Our aim is a density of 8.367 g/cm³ for Hf2TiWO8 (C2/m), within 0.010 g/cm³, by choosing the biaxial strain in the (010) plane. We find the right setting through PET-MAD-S 1.6 calculations done with UPET. For this question, results are available only for -0.8, 0, +0.8 and +1.6 %.

We start with 0 % and obtain 8.434 g/cm³. The result is too high. Physics helps with the next choice here: stretching a crystal usually lowers its density. Following this, we move to +0.8 %, which gives 8.366 g/cm³. This is within the tolerance, so the search ends here. If we interpolate between the runs, the value 8.367 g/cm³ itself lies at about +0.788 %.